Determination of the strain along [001] under uniaxial stress that gives WMoAs2P2 (Cm) the required volume per atom

The strain along [001] under uniaxial stress is varied until the volume per atom of WMoAs2P2 (Cm) equals 15.52 Å³ to within 0.01 Å³. Each run is a calculation with PBEsol in VASP. The set of admissible settings is restricted to -1, 0, +1 and +2 %.

At +1 %, the starting point, the calculation returns 15.67 Å³. At this stage the result is too high. It is known that stretching a crystal usually gives it more volume. The search therefore moves to 0 %, where the calculated value is 15.60 Å³. A linear estimate based on the last two results places the target near -1.1 %. The run is made at the closest available setting, -1 %, and yields 15.52 Å³. This value agrees with the target of 15.52 Å³ within the tolerance, so no further run is required.